### Searching tin-doped crystals for a wanted substitution energy

Here the search runs over crystals, not settings: 11 tin-doped crystals, each calculated in turn with HSE06 in the unnamed code, until one has a substitution energy of 1.278 eV within 0.200 eV. Each candidate's change in volume per atom is known from earlier calculations and is shown below.

```
candidate,crystal structure,defect,change in volume (%)
LiRuBi2O6,P2_1/c,"Sn-doped, cell of 40 atoms",-0.016
Ti2SbP,P6_3/mmc,"Sn-doped, cell of 32 atoms",0.109
CuPd,CsCl type,"Sn-doped, cell of 32 atoms",1.505
MnAl2Si,P6_3/mmc,"Sn-doped, cell of 32 atoms",1.532
FeSi,CsCl type,"Sn-doped, cell of 32 atoms",3.059
Ti3In,P6_3/mmc,"Sn-doped, cell of 24 atoms",-0.222
Nb2WSi3C6,P3m1,"Sn-doped, cell of 48 atoms",4.261
Ti2GaC,P6_3/mmc,"Sn-doped, cell of 32 atoms",0.938
AlCo2Si2,P-3m1,"Sn-doped, cell of 45 atoms",1.523
Cu3BiSe4,I-42m,"Sn-doped, cell of 32 atoms",-1.031
Ti2CuSb3,P-4m2,"Sn-doped, cell of 24 atoms",0.336
```

For tin-doped crystals, earlier results suggest that the substitution energy is mostly higher when the change in volume per atom is larger. We let this guide the search.

We start with Sn-doped Ti2SbP. Its substitution energy comes out as 0.888 eV.

Since the value is too low, the next candidate has a larger change in volume per atom: Sn-doped Ti2CuSb3 with 0.336 %, giving 0.747 eV.

Against the rule of thumb, Sn-doped Ti2CuSb3 took us away from the target. The change in volume per atom alone does not decide the result, so the search goes on. Since the value is too low, the next candidate has a larger change in volume per atom: Sn-doped Ti2GaC with 0.938 %, giving -0.104 eV.

Sn-doped Ti2GaC does not follow the rule of thumb, since its result is further from the target. So change in volume per atom is only a rough guide, and the search continues. Since the value is too low, the next candidate has a larger change in volume per atom: Sn-doped MnAl2Si with 1.532 %, giving 1.170 eV.

That is close enough to the target of 1.278 eV, so this crystal is the answer.